This page records a search for the biaxial strain in the (11-20) plane at which the mean nearest-neighbour distance of Y2Sc4InN7 (R3m) comes to 2.3067 Å, with a tolerance of 0.0010 Å. All runs use PET-MAD-S 1.6 in UPET 0.3.1. We can run calculations at 0, +1, +2 and +3 % and at no other settings.

The first run, at 0 %, gives 2.3042 Å. So far the result is too low, and we know that stretching a crystal usually moves its atoms apart. That points to +1 % as the next setting. It gives 2.3096 Å. Since 0 % and +1 % are next to each other among the settings and the target of 2.3067 Å lies between their results, there is nothing further to try. Neither is within the tolerance. The nearer result is 2.3042 Å, for 0 %, and a straight line between the two reaches the target at about +0.5 %.